Goal: among 11 crystals of space group P-3m1, find one with an effective hole mass of 1.13 mₑ (tolerance 0.03 mₑ). Each candidate is calculated separately in SIESTA 5.4.2 at the optB88-vdW level. Earlier calculations give the band gap of each candidate:

```
candidate,band gap (eV)
Sc2Ge2Se5,1.028
Mg2ZnO3,3.052
Al2InN3,2.103
Sc2InN3,1.073
YScAl2O6,3.927
LaYAl2O6,3.425
Ba3HfTi2O9,2.109
Ba3Hf2TiO9,2.579
ZnCdSe2,0.802
Sc2Ge2S5,1.137
Sc4GeTe7,0.582
```

For crystals of space group P-3m1, earlier results link a larger band gap with a larger effective hole mass in most cases. Candidates are picked with this in mind.

Run 1 is ZnCdSe2. Result: 0.98 mₑ.

To bring the value up, Sc2Ge2S5 is chosen (band gap 1.137 eV, larger). Result: 0.48 mₑ.

For Sc2Ge2S5 the value went the wrong way. The band gap alone does not decide the outcome. To bring the value up, Mg2ZnO3 is chosen (band gap 3.052 eV, larger). Result: 1.13 mₑ.

That matches. Search done after three runs.